# Exercise: tuning the minimum direct gap of AlAs (zinc blende) through the strain along [001] under uniaxial stress

We want the strain along [001] under uniaxial stress at which AlAs (zinc blende) has a minimum direct gap of 1.55 eV. A deviation of up to 0.01 eV is acceptable. The calculations use PBE in PySCF 2.15.1. Runs are possible only at the settings 0, +1.5, +3 and +4.5 %.

Step 1: run at +1.5 %. The value is 1.74 eV. That is too high. A single point does not show the trend. A run at 0 % gives 1.82 eV. From the last two points, a straight line predicts the target at roughly +5.1 %. We choose +4.5 %, which is closest. The result is 1.55 eV. This is within the tolerance. The search ends here.

Here are all the runs in a single table. The rows follow the sequence of the work.

```
strain (%)  minimum direct gap (eV)
1.5                            1.74
0                              1.82
4.5                            1.55
```